A value of the pressure is sought for which Zr3HfO8 (C2/m) has a minimum direct gap of 3.67 eV, within 0.01 eV. The minimum direct gap is calculated with PBEsol using SIESTA. Only the settings 0, 4, 8 and 16 GPa can be used for runs.

The search is begun at 0 GPa, where 3.61 eV is found. At the outermost setting used in the first run, the value came out too low, which leaves only the settings on one side. Of these, 8 GPa is taken next and gives 3.71 eV. A straight line through the last two runs reaches the target at about 4.8 GPa. The nearest available setting, 4 GPa, gives 3.66 eV. The result agrees with the target, 3.67 eV, to within the tolerance. The search is therefore stopped.